Among 13 crystals of space group C2/m, we seek one whose density equals 6.47 g/cm³ within 0.10 g/cm³, evaluating the candidates one after another with MACE-MPA-0 in MACE. Each candidate's mean atomic mass, already known, appears in the table below.

```
candidate,mean atomic mass (u)
Ga2In2SiO8,40.40
AlAuS2,72.02
TaNbV2O8,41.98
LaLuSc2Al4O12,35.19
Sr2InSbN4,58.48
HfSnO4,60.20
YCN,38.31
Cs8TeSeS2,111.16
Mg9ZnCd2O12,29.21
Sr4CuAgO8,46.42
Mg5CuO6,23.42
Nb3AlCo8,64.76
HfCdO3,67.78
```

Earlier results for crystals of space group C2/m show that those with a higher mean atomic mass mostly have a higher density, and this guided the choice of candidates.

We begin with YCN, which gives 4.38 g/cm³.

To raise the result, we choose a crystal with a higher mean atomic mass, AlAuS2 at 72.02 u, which gives 6.56 g/cm³.

This crystal therefore meets the target of 6.47 g/cm³, which completes the search after two runs.